**Target density for GaInSbAs (R3m): a scan over biaxial strain in the (0001) plane**

We seek the biaxial strain in the (0001) plane for which the density of GaInSbAs (R3m) equals 5.55 g/cm³ within 0.02 g/cm³. The calculations are done with PBE+D3(BJ) using CP2K. Only the settings -4.5, -3, -1.5 and 0 % were available for the runs.

Run one is at 0 %, with a result of 5.42 g/cm³. The value obtained so far is too low. Since stretching a crystal usually lowers its density, the search moves to −1.5 %. This run gives 5.54 g/cm³. The result is within the tolerance. No further runs are needed.